This entry finds the pressure at which the density of SiGeSn2 (R3m) reaches 5.095 g/cm³, within 0.006 g/cm³. Calculations with r2SCAN in VASP 6.6.1 supply each value. Runs are possible at 0, 0.5, 1 and 1.5 GPa only.

The initial setting is 0 GPa, and the result is 5.014 g/cm³.

So far the result is too low, and pressure raises the density. The next run therefore uses 0.5 GPa and yields 5.055 g/cm³.

A straight line through the two latest results meets the target near 0.99 GPa. The closest available setting is 1 GPa, which gives 5.095 g/cm³.

This lies within the tolerance, so the search stops here.